At what share of Ba replaced by Ca is the lattice parameter a of Ba2PdO3 (Immm) equal to 3.582 Å, within 0.030 Å? r2SCAN calculations in VASP give the answer. Runs are possible only at the following settings: 0, 25, 50, 75 and 100 %.

A run at 100 % yields 3.288 Å. Starting at the extreme setting left a value that is too low. Every remaining setting lies on one side. The next run uses 75 % and gives 3.490 Å.

Still short of the target after a step in the right direction. At 50 % the result is 3.594 Å. This meets the target of 3.582 Å within the tolerance, and the search ends after three runs.